# Target density among crystals of space group I4/mmm

Calculations with r2SCAN in the unnamed plane-wave code are made one candidate at a time to find which of 13 crystals of space group I4/mmm has a density of 2.45 g/cm³, within 0.40 g/cm³.

The candidates and their known mean atomic mass are as follows.

| candidate | mean atomic mass (u) |
|---|---|
| Au | 197.0 |
| LaAl2N3 | 39.1 |
| In | 114.8 |
| Sn | 118.7 |
| BaAg2As2 | 100.6 |
| Hf | 178.5 |
| SiO2 | 20.0 |
| Na2PdH4 | 22.3 |
| SrCo2As2 | 71.1 |
| Ga3Se | 72.0 |
| NaI | 74.9 |
| Ti | 47.9 |
| As | 74.9 |

Earlier results for crystals of space group I4/mmm show that a higher mean atomic mass mostly comes with a higher density. This trend guides the choice of candidates.

The first candidate is Sn, with a calculated density of 7.26 g/cm³. Too high. Moving to a lower mean atomic mass, the next candidate is Ti (47.9 u), with a result of 4.62 g/cm³. The result is too high. The next candidate, SiO2, has a lower mean atomic mass (20.0 u) and gives 1.91 g/cm³. A linear estimate based on the last two results points to a mean atomic mass of about 25.6 u, and Na2PdH4, the nearest remaining candidate at 22.3 u, yields 2.87 g/cm³. Outcome of the screening: no match. Expected range of mean atomic mass, from the results and the search rule: 20.0 u to 22.3 u. Untried candidates in that range: none. Closest computed value: 2.87 g/cm³, for Na2PdH4.